AlSiCN (P3m1): which share of Al replaced by In gives a lattice parameter a of 3.099 Å, to within 0.008 Å? Calculations with PBEsol in VASP 6.6.1 should answer this. The available settings are 0, 33.3, 66.7 and 100 %. No runs are possible between or beyond them.

Starting at 33.3 % gives 3.146 Å. Result above target, direction not yet known. A further run at 66.7 % gives 3.199 Å.

Drawing a straight line through the last two points puts the target near 4 %. The closest setting on offer is 0 %. Result: 3.095 Å. Inside the tolerance, so search finished. Total: three runs.